# Target mean nearest-neighbour distance of ZrHf3 (Pmm2): scan over pressure

The mean nearest-neighbour distance of ZrHf3 (Pmm2) was to be brought to 3.053 Å, within 0.001 Å, by choice of the pressure. The runs used LDA in SIESTA 5.4.2. Only the settings 0, 0.5, 1 and 2 GPa were available for the runs.

At 0 GPa, the first run gave 3.069 Å. So far the value had been too high. It is known that pressure usually brings the atoms closer together. On that basis 1 GPa was chosen next, and it gave 3.061 Å. The last two runs, joined by a straight line, met the target near 2.00 GPa. The next run used 2 GPa, as near as was available, and gave 3.054 Å. With this the target was reached within the tolerance. The search took three runs in total.